This record addresses the following question: which of 10 crystals that contain hafnium has a band gap of 2.19 eV, within 0.20 eV? The band gap is calculated for one candidate at a time with PBEsol in Quantum ESPRESSO 7.5.

Earlier calculations give the following values of mean nearest-neighbour distance for the candidates.

```
candidate  structure  mean nearest-neighbour distance (Å)
Zr3HfO8        P-4m2                                2.072
HfTiS4         P-4m2                                2.458
Zr2Hf2C3N       R-3m                                2.290
HfNb5N6        P-6m2                                2.194
Hf3SnO8        P-43m                                2.058
Zr2HfTiN4       Pmm2                                2.207
ZrHfSO          P3m1                                2.414
KLaHfTiO6       Pmm2                                2.097
HfCrC2        P4/mmm                                2.155
HfSi2GeO8       Immm                                1.829
```

The search draws on a tendency seen in earlier results for crystals that contain hafnium, where those with a larger mean nearest-neighbour distance mostly have a smaller band gap.

For Hf3SnO8, the first crystal calculated, the band gap is 3.94 eV.

To bring the result down, a crystal with a larger mean nearest-neighbour distance is chosen, namely Zr2HfTiN4 at 2.207 Å, and it yields 0.00 eV.

A linear estimate from the last two results places the target near a mean nearest-neighbour distance of 2.124 Å. The closest remaining candidate is KLaHfTiO6, at 2.097 Å, which yields 2.29 eV.

With this result the target of 2.19 eV is met within the tolerance, and this crystal is therefore the answer.